Runs with PBE in the unnamed code were used to locate the pressure at which the lattice parameter a of Sc2Ge3Te3Se3 (C2/m) equals 12.68 Å to within 0.01 Å. Calculations can only be done at 0, 0.5, 1 and 1.5 GPa.

The first run is at 0 GPa and gives 12.78 Å. So far the value is too high. The next setting follows from the fact that pressure usually shortens the lattice parameters, which points to 1 GPa. Its result is 12.69 Å. This is close enough to 12.68 Å, and the search ends after two runs.